A search among crystals of two elements for a given maximum zone-centre phonon frequency without LO shift

It is asked which of 13 crystals of two elements has a maximum zone-centre phonon frequency without LO shift of 476.4 cm⁻¹, within 30.0 cm⁻¹. The maximum zone-centre phonon frequency without LO shift is calculated with r2SCAN in the unnamed code for one candidate at a time. For each candidate, the mean nearest-neighbour distance has already been calculated. The values are given below.

```
candidate             mean nearest-neighbour distance (Å)
YMg (CsCl type)                                     3.304
SnO2 (rutile)                                       2.059
CoPt7 (Fm-3m)                                       2.765
TiAl (P4/mmm)                                       2.815
ZnGa (P4/mmm)                                       2.487
ZrO2 (Pbca)                                         2.057
Ga3Cu2 (P-3m1)                                      2.465
BaSn2 (CdI2 type)                                   3.140
ZnCu (CsCl type)                                    2.528
SrCd4 (I4/mmm)                                      2.984
AgSb (WC type)                                      3.017
In2Rh (antifluorite)                                2.737
TiSe (WC type)                                      2.598
```

In earlier results for crystals of two elements, the maximum zone-centre phonon frequency without LO shift mostly falls as the mean nearest-neighbour distance rises, a larger mean nearest-neighbour distance going with a lower maximum zone-centre phonon frequency without LO shift. This trend guides the selection.

As the first candidate, Ga3Cu2 is taken. Its maximum zone-centre phonon frequency without LO shift comes out as 232.2 cm⁻¹. A crystal with a smaller mean nearest-neighbour distance is needed because the last value is too low. The choice falls on ZrO2 (mean nearest-neighbour distance 2.057 Å), which gives 790.9 cm⁻¹. The value is too high. The next candidate is therefore SnO2, whose mean nearest-neighbour distance is larger, at 2.059 Å, and for which 763.4 cm⁻¹ is obtained. The search closes without a crystal being identified. From the values computed so far and from the guiding rule, a mean nearest-neighbour distance between 2.059 Å and 2.465 Å is indicated for the sought crystal. No candidate that remains untried lies within this range. The nearest value, 232.2 cm⁻¹, was found for Ga3Cu2.